The task is to identify which of 11 crystals of four elements reaches a minimum direct gap of 0.698 eV within 0.080 eV. Calculations with WC in SIESTA 5.4.2 treat one candidate at a time.

The table below lists the volume per atom of every candidate, taken from earlier calculations.

```
candidate   structure  volume per atom (Å³)
Zr2TiSiO8         I-4                10.256
HfTiPb2O6         R3m                13.097
NaLaGe2O6       I-42m                10.940
HfSi2GeO8       I-4m2                10.214
ZrTiSn2O6      P4/mmm                13.108
ZnCdSn2O6          R3                12.279
Ba2ZrTiO6       Fm-3m                13.593
Zn2SiSnAs4        I-4                23.554
Mg3HgTe2S2       P3m1                28.228
NaGa2AgTe4        I-4                32.290
AlGa7As5P3         Cm                22.183
```

Within crystals of four elements, earlier results link a larger volume per atom to a smaller value of minimum direct gap in most cases. The candidates are chosen accordingly.

The calculation for ZrTiSn2O6, taken first, yields 1.155 eV. Too high a value calls for a larger volume per atom, so Ba2ZrTiO6 (13.593 Å³) follows. It gives 2.293 eV. The result for Ba2ZrTiO6 moved away from the target, against the rule of thumb, so the volume per atom does not account for everything. The search continues. To bring the value down, the next candidate is Mg3HgTe2S2, with a larger volume per atom of 28.228 Å³. Its result is 0.714 eV. This is the crystal that was looked for, and the search ends.